The aim here is a band gap of 1.45 eV for CdS (wurtzite), to within 0.03 eV, by adjusting the thickness of a film with (10-10) faces. Each trial is a calculation with PBE in CP2K 2026.2. The crystal structures used here had been relaxed beforehand with a different method, PBEsol. Only the following settings can be computed: 3.6, 7.2, 10.7 and 14.3 Å.

The first run, at 3.6 Å, gives 2.07 eV. The first run already used a setting at one end of the available range, and its result came out too high. That leaves only settings on one side to try, so the next run uses 7.2 Å. It gives 1.68 eV. The result has moved toward the target but has not reached it, so we continue to 10.7 Å and get 1.54 eV. The last step went the right way but not far enough, so the next run is at 14.3 Å, further on. It gives 1.45 eV. The target of 1.45 eV has now been reached closely enough, and the search finishes after four runs.